Among 13 crystals that contain selenium, which one has a band gap of 1.57 eV, within 0.10 eV? We calculate the band gap one candidate at a time with GLLB-SC in GPAW. The starting point is a set of structures relaxed with PBEsol, a different method from the one behind these results.

Here is the mean atomic mass for each candidate, known before we start:

| candidate | structure | mean atomic mass (u) |
|---|---|---|
| GeSnSe2S2 | C2 | 68.9 |
| Mg5HgSe5S | Cm | 62.4 |
| LiBiTeSe | Pmn2_1 | 105.6 |
| TeSe5 | C2 | 87.1 |
| Zn3Se2S | P3m1 | 64.4 |
| Na6AsPSe4S4 | P1 | 43.0 |
| ZnIn2Se4 | I-4 | 87.3 |
| SnPb2TeSe2 | Imm2 | 136.4 |
| Cd2SeS | P-4m2 | 84.0 |
| ZnCd3Se3S | Cm | 83.9 |
| TaCu3Se3S | R3m | 80.1 |
| MgZnSe2 | P-4m2 | 61.9 |
| Pb2SeS | P3m1 | 131.4 |

So, going by earlier results for crystals that contain selenium, a higher mean atomic mass mostly means a smaller band gap, and that is how the candidate is chosen. The first candidate is ZnIn2Se4, with a band gap of 1.96 eV. The result is too high, so a crystal with a higher mean atomic mass comes next: LiBiTeSe, with a mean atomic mass of 105.6 u. It gives 1.52 eV. This is the one we wanted, and the search ends after two runs.